This memo tracks a search through 11 films with (11-20) faces that contain tin for an electron affinity of 3.558 eV, within 0.050 eV. Each candidate is run separately with PBEsol in SIESTA.

For each candidate, the band gap from earlier calculations is listed below.

```json
[
  {"candidate": "Ge3Sn(11-20)", "crystal structure": "R3m", "film": "8.3 Å, H-capped", "band gap (eV)": 0.86},
  {"candidate": "Si2GeSnC2(11-20)", "crystal structure": "P3m1", "film": "3.5 Å", "band gap (eV)": 0.56},
  {"candidate": "SiSnC2(11-20)", "crystal structure": "R3m", "film": "10.0 Å", "band gap (eV)": 0.33},
  {"candidate": "GeSn(11-20)", "crystal structure": "P3m1", "film": "4.3 Å, H-capped", "band gap (eV)": 1.62},
  {"candidate": "SnPb4Se5(11-20)", "crystal structure": "R-3m", "film": "8.6 Å", "band gap (eV)": 0.83},
  {"candidate": "SnPbSeS(11-20)", "crystal structure": "R3m", "film": "8.4 Å", "band gap (eV)": 0.91},
  {"candidate": "Si2GeSn(11-20)", "crystal structure": "R3m", "film": "8.2 Å, H-capped", "band gap (eV)": 1.21},
  {"candidate": "Si3SnC4(11-20)", "crystal structure": "P3m1", "film": "8.0 Å", "band gap (eV)": 0.25},
  {"candidate": "Si3Ge2Sn(11-20)", "crystal structure": "P3m1", "film": "8.0 Å, H-capped", "band gap (eV)": 1.12},
  {"candidate": "Si2Ge3Sn(11-20)", "crystal structure": "P3m1", "film": "6.1 Å, H-capped", "band gap (eV)": 1.51},
  {"candidate": "Si3GeSn2C4(11-20)", "crystal structure": "R3m", "film": "3.4 Å", "band gap (eV)": 0.73}
]
```

Earlier results for films with (11-20) faces that contain tin show that a larger band gap mostly goes with a smaller electron affinity. We use that to guide the choice.

We start with Si2Ge3Sn(11-20). Its electron affinity is 3.100 eV. The result is below target, so a smaller band gap is called for. Si3Ge2Sn(11-20) has 1.12 eV and comes out at 3.376 eV. Linear estimate from the last two results: a band gap of about 0.86 eV. Among the candidates left, Ge3Sn(11-20) is closest (0.86 eV) and gives 3.538 eV. So this is the one, and the search ends here.